Searching sheets that contain tellurium for a chosen electron affinity

Among 9 sheets that contain tellurium, we look for an electron affinity of 4.153 eV, within 0.020 eV. Calculations with HSE06 in VASP handle one candidate at a time. A separate method, PBE, was used to relax the structures first. The following table shows the band gap of each candidate. These values come from earlier calculations.

| candidate | band gap (eV) |
|---|---|
| ZrHfTeSeS2 | 0.7 |
| Hf3Te2SeS3 | 0.8 |
| CrMoGe2Te6 | 0.9 |
| Bi6Te6SeS2 | 1.5 |
| Bi2Sb2Te3SeS2 | 1.0 |
| Bi4Te3O3 | 1.0 |
| Zr4Te3SeS4 | 0.5 |
| BiSb3Te4Se2 | 1.0 |
| Ga2In2TeS3 | 2.0 |

Earlier results for sheets that contain tellurium show a pattern. Those with a larger band gap mostly have a smaller electron affinity. That helps steer the search. Starting with Bi2Sb2Te3SeS2, we get 4.669 eV. That is too high, so the next candidate should have a larger band gap. The choice is Ga2In2TeS3, whose band gap is 2.0 eV. It gives 4.077 eV. That is too low, so the next candidate should have a smaller band gap. The choice is Bi6Te6SeS2, whose band gap is 1.5 eV. It gives 4.483 eV. The search ends here without a match. Judging by the results so far and the rule that guided the search, the wanted crystal should have a band gap between 1.5 eV and 2.0 eV. None of the untried candidates falls in that range. The closest result came from Ga2In2TeS3, with 4.077 eV.